At which pressure does the lattice parameter c of ScPbPBr2 (P-6m2) reach 10.608 Å, within 0.060 Å? This is answered here by calculations with r2SCAN+rVV10 in the unnamed code. For reference, the available settings are 0, 1.5, 3 and 4.5 GPa, and no others.

At 0 GPa, the first calculation yields 11.619 Å. A value that is too high calls for a change of setting, and pressure usually shortens the lattice parameters. The next choice is 1.5 GPa, with a result of 10.965 Å. The last two points define a straight line that meets the target at about 2.3 GPa. At 3 GPa, the closest available setting, the value is 10.641 Å. That is close enough to the target of 10.608 Å, and the search stops here.

Below, the runs described in this text are set out in the order they were done.

<table>
<tr><th>pressure (GPa)</th><th>c (Å)</th></tr>
<tr><td>0</td><td>11.619</td></tr>
<tr><td>1.5</td><td>10.965</td></tr>
<tr><td>3</td><td>10.641</td></tr>
</table>